For Ga2AsP (P3m1), the aim is a mean nearest-neighbour distance of 2.22 Å within 0.02 Å, reached by varying the share of P replaced by N. The runs use r2SCAN in the unnamed plane-wave code. Runs can be carried out at 0, 33.3, 66.7 and 100 %, and at no other setting.

A first calculation at 0 % yields 2.39 Å. The value from the first run, made at the end of the available range, is too high. The search accordingly moves to the settings that remain on one side, beginning with 33.3 %, which gives 2.22 Å. With the result inside the tolerance, the search is complete after two runs.